Which of 16 crystals that contain tin has a formation energy of −1.8965 eV/atom, within 0.0900 eV/atom? We answer this one candidate at a time. Each calculation uses MS-PBEl in VASP.

The mean atomic mass is known for all candidates. The table gives it.

| candidate | mean atomic mass (u) |
|---|---|
| BaSc2SnO6 (P4/mmm) | 44.19 |
| V6AlSn (Pm-3) | 56.42 |
| AuSn4 (Ccce) | 134.36 |
| CdSnS2 (P4/mmm) | 73.81 |
| SnO2 (fluorite) | 50.24 |
| V6SnPb (Pm-3) | 78.95 |
| BaAl2SnO6 (P4/mmm) | 40.60 |
| Cd4GeSn3As8 (C2) | 92.36 |
| TiSnO4 (I-4m2) | 38.43 |
| Cd4Ge3SnAs8 (C2) | 86.60 |
| Zr3SnO8 (I-42m) | 43.36 |
| ZrSnO4 (I4_1/a) | 45.66 |
| V6SnSb (Pm-3) | 68.27 |
| V2Sn (I4/mmm) | 73.53 |
| BaFe2SnO6 (P4/mmm) | 46.37 |
| In7Au4Sn (P-43m) | 142.53 |

Earlier results for crystals that contain tin show a pattern. Those with a higher mean atomic mass mostly have a higher formation energy. This guides the choice. We start with ZrSnO4. The result is −2.4281 eV/atom. The result lies below the target. So we move to a higher mean atomic mass. V6SnSb, with 68.27 u, gives −0.2295 eV/atom. A straight line through the last two results puts the target at a mean atomic mass of about 51.13 u. Among those left, SnO2 comes nearest, at 50.24 u. It gives −1.3468 eV/atom. Too high. The next candidate needs a lower mean atomic mass. We take BaFe2SnO6, at 46.37 u. The result is −1.4166 eV/atom. The search ends without a match. The results so far and the search rule place the wanted crystal at a mean atomic mass between 45.66 u and 46.37 u. None of the untried candidates lies in that range. The closest result is that of BaFe2SnO6, at −1.4166 eV/atom.